We look for the biaxial strain in the (001) plane that brings the volume per atom of TiSnPb2O6 (I4mm) to 12.819 Å³, within 0.005 Å³, using PBEsol calculations in GPAW. We can compute the crystal only at -1.5, -1, -0.5 and 0 %.

Starting at 0 %, we get 12.912 Å³.

The value so far is too high. Since stretching a crystal usually gives it more volume, the next run moves to -1 %, which gives 12.821 Å³.

That meets the target of 12.819 Å³ within the tolerance, so no further runs are needed.